# Crystals that contain iron: screening by shear modulus

Which of 13 crystals that contain iron has a shear modulus of 75 GPa, within 3 GPa? The shear modulus is calculated with PET-OMat-S in UPET 0.3.1, one candidate at a time. Earlier calculations provide the volume per atom for all candidates, as shown here.

```
candidate,structure,volume per atom (Å³)
FeCoB2,Pbcm,7.88
FeCo2Sn3,Cmmm,17.58
Mn3GaFe3Bi,P-6m2,13.68
Mn3Fe2Ni3,Pmmm,11.28
Fe3NiB2,Fmm2,9.00
Fe2NiPd5,I4/mmm,14.11
TaVFe2,P4/mmm,12.92
Gd2Fe3Ru3Si4,P2/m,15.30
FeCoNi,Pmm2,11.06
ScNbFe4,P-6m2,13.59
Fe2Co3Pd3,P-4m2,12.95
TaFe2B4,Immm,8.58
CaMgFe4O8,R3m,11.79
```

In earlier results for crystals that contain iron, those whose volume per atom is larger mostly have a lower shear modulus. The selection follows this rule, restricted to crystals that contain iron.

1. Starting with Fe2NiPd5, the calculated shear modulus is 71 GPa.
2. The next candidate, ScNbFe4, has a smaller volume per atom of 13.59 Å³ and gives 62 GPa.
3. Contrary to the rule of thumb, ScNbFe4 moves the result away from the target, which shows that the volume per atom is not the only factor. The search continues. The next candidate, TaVFe2, has a smaller volume per atom of 12.92 Å³ and gives 75 GPa.

This crystal is the one that was looked for. No further candidates are checked.